We look among 11 crystals of space group R32 that contain oxygen for a band gap of 4.5 eV, within 0.2 eV. The band gap is computed for a single candidate at a time, using AM05 in VASP 6.6.1. The structures themselves were not relaxed here. That was done before, with PBEsol. For each candidate, the table shows its known mean atomic mass.

| candidate | mean atomic mass (u) |
|---|---|
| LaFe2PbO6 | 55.4 |
| KLiNb2O6 | 32.8 |
| LaYAl2O6 | 37.8 |
| SrSc2TiO6 | 32.1 |
| YTlO3 | 68.3 |
| YInO3 | 50.3 |
| AlGaO3 | 28.9 |
| KLiTa2O6 | 50.4 |
| LaTi2PbO6 | 53.8 |
| KLiBi2O6 | 56.0 |
| YGaO3 | 41.3 |

A rule of thumb guides the next pick. In earlier results for crystals of space group R32 that contain oxygen, those with a higher mean atomic mass mostly have a smaller band gap. First up is YInO3, with a band gap of 2.7 eV. That is too low. So the next crystal should have a lower mean atomic mass. We pick LaYAl2O6, with 37.8 u. It gives 4.6 eV. That matches the target of 4.5 eV. The search ends here, after two runs.